At which biaxial strain in the (0001) plane does the strain normal to the plane of Bi3SbTe6 (R3m) reach 1.162 %, within 0.200 %? Calculations with PBE+D3(BJ) in VASP should answer this. The choice is limited to -2, -1, +1 and +2 %. Settings in between can't be run.

A first run at −2 % comes out at 2.178 %. We are too high at the moment. Since a crystal that is stretched in a plane usually gets thinner across it, −1 % is the sensible next step. It comes out at 1.087 %. Good enough. The search is finished. For exactly 1.162 %, interpolation between the runs gives roughly −1.07 %.